This search runs through 12 crystals that contain tellurium, one calculation at a time, until one has a mean nearest-neighbour distance of 2.7333 Å, within 0.0200 Å. All calculations use TPSS in VASP 6.6.1.

The mean atomic mass of every candidate is already known and is listed in the table below.

| candidate | structure | mean atomic mass (u) |
|---|---|---|
| KLiTe | P4/nmm | 57.9 |
| Mg3Te2Se | Imm2 | 67.8 |
| MgHgPb3Te5 | R3m | 148.4 |
| Ga2TeSe | P4/mmm | 86.5 |
| Ga2TeS2 | I4_1md | 66.2 |
| Ca3TeC | Pm-3m | 52.0 |
| PbTe | rock salt | 167.4 |
| SnTe | rock salt | 123.2 |
| ZnCd5Te6 | R3 | 116.1 |
| CaPbTe2 | P4/mmm | 125.6 |
| Al2TeSe | P4/mmm | 65.1 |
| MgHgTeSe | R3m | 107.9 |

For crystals that contain tellurium, earlier results suggest a useful rule: where the mean atomic mass is higher, the mean nearest-neighbour distance is mostly larger too. This helps decide which candidate to try.

The calculation for MgHgPb3Te5, the first candidate, gives 3.1317 Å.

The result is above the target. Turning to a crystal with a lower mean atomic mass, we pick Ga2TeSe (86.5 u) and get 3.0170 Å.

This is too high, so the next candidate should have a lower mean atomic mass: Ca3TeC, with 52.0 u. It gives 2.7237 Å.

This is close enough to the target of 2.7333 Å, so this crystal is the one the search was looking for, found after three runs.